Among 12 carbon-doped crystals that contain boron, one with a change in volume per atom of -1.285 % (tolerance 0.090 %) is wanted. Candidates are calculated singly with PBEsol in VASP 6.6.1.

Known values of distance to the site's neighbours from earlier calculations are collected here for all candidates.

| candidate | crystal structure | defect | mean distance to neighbours (Å) |
|---|---|---|---|
| BN | wurtzite | C-doped, cell of 36 atoms | 1.5802 |
| Ti4BS2N | P-3m1 | C-doped, cell of 32 atoms | 2.1333 |
| B6As | R-3m | C-doped, cell of 28 atoms | 1.7757 |
| ZrBN2Cl | I-4m2 | C-doped, cell of 25 atoms | 1.4556 |
| Mn2B | I4/mcm | C-doped, cell of 24 atoms | 2.1147 |
| RuB2 | Pmmn | C-doped, cell of 24 atoms | 1.6832 |
| BSb | zinc blende | C-doped, cell of 54 atoms | 2.2634 |
| Ga5BP6 | P3m1 | C-doped, cell of 36 atoms | 1.9852 |
| AlBPN | R3m | C-doped, cell of 28 atoms | 1.5855 |
| B6PN5 | R3 | C-doped, cell of 48 atoms | 1.6163 |
| CrB | Cmcm | C-doped, cell of 24 atoms | 1.7241 |
| LaBN2 | P-1 | C-doped, cell of 24 atoms | 1.5118 |

Earlier results for carbon-doped crystals that contain boron show that those with a larger distance to the site's neighbours mostly have a smaller change in volume per atom. This guides the choice of the next candidate.

1. We start with C-doped Ga5BP6. Its change in volume per atom comes out as -3.043 %.
2. That is too low, so a crystal with a smaller distance to the site's neighbours comes next: C-doped LaBN2, with a distance to the site's neighbours of 1.5118 Å. It gives 0.808 %.
3. A linear estimate from the last two results points to a distance to the site's neighbours near 1.7691 Å. The closest remaining candidate is C-doped B6As, at 1.7757 Å, with a result of -0.816 %.

Status: no hit. The results collected so far and the search rule narrow the distance to the site's neighbours of the wanted crystal to between 1.7757 Å and 1.9852 Å. None of the candidates not yet run lies inside this window. The closest value was -0.816 %, for C-doped B6As.